Which of the crystals that contain cadmium has the wanted band gap

Which of 11 crystals that contain cadmium has a band gap of 1.182 eV, within 0.090 eV? We calculate the band gap one candidate at a time with HSE06@PBE in GPAW 26.7.0. The structures were relaxed beforehand with PBE.

The table lists the known mean atomic mass of every candidate.

```
candidate     structure  mean atomic mass (u)
ZnCdSn2O6            Cm                 51.12
Zn2Cd2TeSe3        Pmm2                 90.01
Mg2ZnCdS4         I-42m                 44.33
Cd5Te2Se3          Imm2                105.42
Zn2CdHgSe4         P3m1                 94.96
Cd2SeS               Cm                 83.96
Zn2Ga2CdGeO8         Cm                 41.66
CdPbSeS             R3m                107.66
ZnBeCdS3           P3m1                 47.16
ZnAl4CdO8         F-43m                 29.55
Al3InCd2O8         R-3m                 39.18
```

Earlier results show a trend for crystals that contain cadmium. A higher mean atomic mass usually comes with a smaller band gap. We choose candidates with this in mind. The search begins with Zn2Ga2CdGeO8. The result is 2.246 eV. Above target. ZnCdSn2O6 has a higher mean atomic mass, 51.12 u, and gives 2.361 eV. ZnCdSn2O6 does not follow the rule of thumb and lands further off. The mean atomic mass is not the whole story. We go on. Since the result is too high, the next candidate has a higher mean atomic mass: Zn2Cd2TeSe3, at 90.01 u, giving 1.137 eV. This crystal fits, and the search is done after three runs.